The task is to find the pressure at which LuScAl2O6 (Pmma) has a lattice parameter b of 5.152 Å, within 0.003 Å. I use PBE in VASP 6.6.1 for the calculations. Runs are available at 0, 2, 4 and 6 GPa and at no other setting.

I start at 0 GPa and get 5.187 Å. The value so far is too high. Since pressure usually shortens the lattice parameters, I know which side to search on, and I try 2 GPa next. It gives 5.168 Å. A straight line through the last two runs reaches the target at about 3.7 GPa. The nearest setting available is 4 GPa, and it gives 5.150 Å. This is within the tolerance of the target, so I stop here after three runs.